How share of In replaced by Al controls the volume per atom of ScInN2 (Cm)

For ScInN2 (Cm), the volume per atom depends on share of In replaced by Al. Which value gives 11.16 Å³, within 0.10 Å³? PBEsol calculations in GPAW decide. For this search, the available settings are 0, 33.3, 66.7 and 100 %. Values in between cannot be calculated.

Run one is at 100 %. It yields 9.78 Å³. Because the first run sat at the end of the range and came out too low, only one side can be searched. 66.7 % is tried next. It yields 10.57 Å³. The linear estimate from the last two runs is 42 %. Nearest to that is 33.3 %, which gives 11.16 Å³. This is within the tolerance. The search ends.